**Strain along [110] under uniaxial stress needed for a given volume per atom in CaO (rock salt)**

At what strain along [110] under uniaxial stress does the volume per atom of CaO (rock salt) come to 13.586 Å³, within a tolerance of 0.020 Å³? Calculations with PBEsol in CP2K are used to find out. Calculations for this entry are available only at -2.4, -1.2, 0, +1.2 and +2.4 %.

The search begins at +1.2 %, where the result is 13.822 Å³. Given that stretching a crystal usually gives it more volume, a result that is too high calls for a move toward −1.2 %. The run there gives 13.633 Å³. The direction is right but the distance too short. At −2.4 %, further along, the value comes out at 13.537 Å³. The search ends without a setting inside the tolerance. The target of 13.586 Å³ lies between the results for −2.4 % and −1.2 %, which are neighbours among the available settings, but both miss it. The closest is −1.2 %, with 13.633 Å³. Interpolating linearly between them places the target at roughly −1.8 %.